# Which pressure gives the wanted density for HgTe (zinc blende)

For HgTe (zinc blende), I need the pressure that brings the density to 7.770 g/cm³, within 0.040 g/cm³. The runs use PET-OMat-S in UPET. Only 0, 1, 2, 3 and 4 GPa can be computed, so I stay with those.

First run, at 0 GPa: 7.350 g/cm³.
So far the result is too low. I know that pressure raises the density. That points to 2 GPa, and there I got 7.774 g/cm³.
This is close enough to 7.770 g/cm³. The search ends after two runs.
By interpolation, I estimate 7.770 g/cm³ at about 1.98 GPa.